This page records a search for the strain along [110] under uniaxial stress that brings the uniaxial stress of ZrTiO4 (I-4m2) to 1.40 GPa (tolerance 0.30 GPa), using LDA in SIESTA 5.4.2. The only settings available for runs are -2.4, -1.2, +1.2 and +2.4 %.

I started at -1.2 %, which gives -1.56 GPa. The result so far is too low. Since more stretching needs more tensile stress, I moved to +1.2 %, which gives 1.57 GPa. This lies within the tolerance, which ends the search after two runs. An interpolation between the runs puts exactly 1.40 GPa at about +1.07 %.